We search 11 crystals that contain hafnium for one with a volume per atom of 19.93 Å³, allowing 0.40 Å³ either way. Each candidate is calculated on its own, with PBEsol in VASP 6.6.1. For every candidate, the mean atomic mass is known in advance:

```json
[
  {"candidate": "Li3Hf2Ir3B", "structure": "R3m", "mean atomic mass (u)": 107.3},
  {"candidate": "ZrHf2VN4", "structure": "Cmmm", "mean atomic mass (u)": 69.4},
  {"candidate": "Zr3Hf3Si2O16", "structure": "F222", "mean atomic mass (u)": 46.7},
  {"candidate": "K2HfSb2S6", "structure": "P-3", "mean atomic mass (u)": 63.0},
  {"candidate": "Hf2W", "structure": "Cmmm", "mean atomic mass (u)": 180.3},
  {"candidate": "Hf3TaSi3Ge", "structure": "Pm", "mean atomic mass (u)": 109.2},
  {"candidate": "Sr4Zr2HfTiO12", "structure": "P4/m", "mean atomic mass (u)": 47.6},
  {"candidate": "Hf6FeSb2", "structure": "P-62m", "mean atomic mass (u)": 152.3},
  {"candidate": "HfGa2", "structure": "I4_1/amd", "mean atomic mass (u)": 106.0},
  {"candidate": "HfTiV2O8", "structure": "Cmm2", "mean atomic mass (u)": 38.0},
  {"candidate": "ZrHfPb2O6", "structure": "Pm", "mean atomic mass (u)": 78.0}
]
```

Here is a helpful pattern from earlier results: among crystals that contain hafnium, the mean atomic mass and the volume per atom mostly rise together. So we let the mean atomic mass guide our choice. We start with Hf3TaSi3Ge. Its volume per atom comes out as 16.49 Å³. Since the result is too low, the next candidate should have a higher mean atomic mass. We take Hf6FeSb2 (152.3 u) and get 19.91 Å³. So this is the crystal we were looking for, and the search stops here after two runs.